Selecting from crystals that contain sodium by band gap

The question here is which of 12 crystals that contain sodium has a band gap of 0.53 eV, within 0.10 eV. The band gap is calculated one candidate at a time with LDA in VASP. For each candidate, the formation energy is already known from previous calculations. The values are:

| candidate | structure | formation energy (eV/atom) |
|---|---|---|
| Na2CaH2Cl2 | P4/mmm | −1.21 |
| NaNbSeS | P-6m2 | −1.25 |
| NaICl2 | R-3m | −1.09 |
| Na2NiAs2 | Cmcm | −0.37 |
| NaSc2NbO6 | P4mm | −3.08 |
| KNa2BN2 | I4/mmm | −0.70 |
| NaMoC3 | cubic perovskite | 1.60 |
| Na2Hg2TeC | P-6m2 | 0.65 |
| Na5LiS6 | Amm2 | −0.95 |
| Na4HgRh2Si | R3m | 0.04 |
| Na2S | antifluorite | −1.16 |
| NaInF4 | R-3m | −2.82 |

Among crystals that contain sodium, a higher formation energy has mostly gone together with a smaller band gap in earlier results. The search uses this as a guide. The first candidate is NaSc2NbO6, and its band gap comes out as 1.79 eV. This is too high, so a crystal with a higher formation energy is next: NaNbSeS, whose formation energy is −1.25 eV/atom. It gives 0.54 eV. Since this is within the tolerance of the target, no further crystals need to be examined.